In this exercise, we search 12 crystals that contain tin for one with a density of 6.079 g/cm³, to within 0.100 g/cm³. Each candidate is calculated separately with PBE in the unnamed code.

Before starting, here is the mean atomic mass of every candidate:

\begin{tabular}{lrr}
\hline
candidate & structure & mean atomic mass (u) \\
\hline
InSn & CsCl type & 117 \\
SiGe3Sn2 & Cm & 81 \\
AlSn & R-3m & 73 \\
SnPb2SeS2 & I4mm & 113 \\
Cu3Pd3Sn2 & R-3m & 93 \\
In5Sn & R32 & 115 \\
Ba4Zr5SnO15 & Cmmm & 55 \\
GeSn3O8 & P2/m & 46 \\
Zr5AuSn3 & P6\_3/mcm & 112 \\
TiSi2SnO8 & Cmmm & 29 \\
Ag3Sn4 & Amm2 & 114 \\
MnSn3Te4 & Pm-3m & 115 \\
\hline
\end{tabular}

For crystals that contain tin, a higher mean atomic mass mostly goes with a higher density, according to earlier results. This helps us decide which candidate to try.

We start with TiSi2SnO8. Its density is 4.968 g/cm³.

Since we are below the target, we move to a higher mean atomic mass and try Ba4Zr5SnO15, with a mean atomic mass of 55 u. This gives 6.043 g/cm³.

This lies within the tolerance of the target, so we have found our crystal.